This search targets a mean nearest-neighbour distance of 1.9264 Å (within 0.0010 Å) for WO3 (ReO3 type) by varying the biaxial strain in the (001) plane. All runs use PBE in SIESTA. Calculations were feasible at -1, -0.5, 0, +0.5 and +1 % and at no other setting.

I start at +0.5 % and obtain 1.9216 Å. At this point my result was too low. It is known that stretching a crystal usually moves its atoms apart, so the next setting I chose was +1 %, and it yielded 1.9258 Å. This matches the target of 1.9264 Å within the tolerance, so I stopped the search after two runs.